One at a time, 9 crystals that contain zirconium are calculated with LDA in SIESTA until one reaches a mean nearest-neighbour distance of 2.250 Å, within 0.020 Å.

The candidates and their known mean atomic masses:

| candidate | structure | mean atomic mass (u) |
|---|---|---|
| Zr4Te2Se3S3 | Pm | 79.43 |
| ZrAlInNi2 | Cmmm | 70.08 |
| Zr2SeS | Imm2 | 73.37 |
| ZrTi3V2N6 | Pmm2 | 35.06 |
| ZrSi6Ge3C4 | R3m | 37.55 |
| ZrTi2CoSi4 | Pmm2 | 44.78 |
| MgZrNi2Sb2 | R3m | 79.41 |
| ZrNbC2 | P4/mmm | 52.04 |
| Zr2HfWSi4 | Pm | 82.14 |

Among crystals that contain zirconium, earlier results link a higher mean atomic mass to a larger mean nearest-neighbour distance in most cases. The search uses this. The search starts with ZrTi3V2N6, which gives 2.068 Å. This is too low, so the next candidate has a higher mean atomic mass: ZrNbC2, at 52.04 u. It gives 2.262 Å. This crystal is the one sought, and the search ends.